Among 10 crystals that contain antimony, we seek one whose band gap is 0.79 eV within 0.03 eV, calculating candidates one by one with r2SCAN in VASP. The crystal structures had previously been relaxed with PBE. For each candidate, the mean atomic mass is available beforehand, as shown below.

<table>
<tr><th>candidate</th><th>mean atomic mass (u)</th></tr>
<tr><td>CeTi2Sn2Sb (P4mm)</td><td>99.2</td></tr>
<tr><td>AlIn2Sb2As (Imm2)</td><td>95.8</td></tr>
<tr><td>Al6SbAs4P (Cm)</td><td>51.2</td></tr>
<tr><td>Zr10Al3Sb3 (P-62m)</td><td>84.9</td></tr>
<tr><td>AlGa6Sb7 (R3m)</td><td>92.7</td></tr>
<tr><td>Sn5SbAs6 (Cm)</td><td>97.1</td></tr>
<tr><td>CuSbSO (R3m)</td><td>58.3</td></tr>
<tr><td>Y3Al3Sb2N8 (Pm)</td><td>44.0</td></tr>
<tr><td>BaMnSb2 (I4/mmm)</td><td>108.9</td></tr>
<tr><td>CdSb (zinc blende)</td><td>117.1</td></tr>
</table>

The choice is guided by earlier results for crystals that contain antimony, in which the band gap is mostly smaller where the mean atomic mass is higher.

1. Starting with BaMnSb2, one obtains a band gap of 0.00 eV.
2. To raise the result, a candidate with a lower mean atomic mass is needed, and Zr10Al3Sb3 (84.9 u) is calculated next, giving 0.00 eV.
3. The value lies below the target, and Al6SbAs4P, whose mean atomic mass of 51.2 u is lower, is tried next. The result is 1.61 eV.
4. Being too high, the result points towards a higher mean atomic mass. The choice falls on CuSbSO (58.3 u), which gives 0.80 eV.

This is the crystal that was looked for, and no further candidates need be examined.